To find the share of Br replaced by I at which the density of Cs2Pb2Br3Cl3 (Pmmm) comes to 4.563 g/cm³, give or take 0.007 g/cm³, I did a series of PBEsol runs in VASP 6.6.1. I have 0, 33.3, 66.7 and 100 % to choose from when setting up runs, and nothing in between.

Starting at 0 %, I get 4.481 g/cm³. The next run uses 33.3 % and gives 4.535 g/cm³. I chose it because the first run, made at the extreme setting, gave a result that was too low, so only settings on one side were left. That step went the right way but not far enough, so I went further, to 100 %. It gives 4.612 g/cm³. Drawing a straight line through the last two results puts the target near 58 %. So next is 66.7 %, giving 4.564 g/cm³. This lies within the tolerance, which ends the search after four runs.